Finding a crystal with a chosen mean nearest-neighbour distance among crystals of four elements

I want to find, among 11 crystals of four elements, one with a mean nearest-neighbour distance of 2.9414 Å, within 0.0400 Å. I compute the candidates one after another with PBEsol in the unnamed code. For every candidate I already have the mean atomic mass:

```
candidate,structure,mean atomic mass (u)
ZrTiPb2O6,Fm-3m,64.95
InNi4Sn2Sb,I4/mmm,88.60
SrCaZr2O6,I-42m,40.61
Co2NiPdGe4,Pm,71.69
NiCuAg2Sn4,C2/m,101.60
LiPbBO4,I-4,41.28
MgSnPb2Te4,P2/m,133.48
AlGa2In2Sb5,I-4m2,100.49
HfTi2TaO8,Pm,48.60
Zr2NbCN2,Cm,52.56
HfTaNbN3,I4mm,82.39
```

For crystals of four elements, earlier results show the mean atomic mass and the mean nearest-neighbour distance mostly rising together: a higher mean atomic mass, a larger mean nearest-neighbour distance. I choose the candidates with this in mind.

My first calculation is for HfTaNbN3. It gives 2.1735 Å.

With the result below the target, I go to a higher mean atomic mass and calculate NiCuAg2Sn4 (101.60 u). It gives 2.6103 Å.

Too low. The next candidate has a higher mean atomic mass: MgSnPb2Te4 (133.48 u). The result is 3.0804 Å.

I stopped the search after three runs. The results and the search rule point to a mean atomic mass between 101.60 u and 133.48 u for a crystal with a value near 2.9414 Å, yet no candidate I have not yet computed lies in this interval. Of the crystals computed, MgSnPb2Te4 came closest, with 3.0804 Å.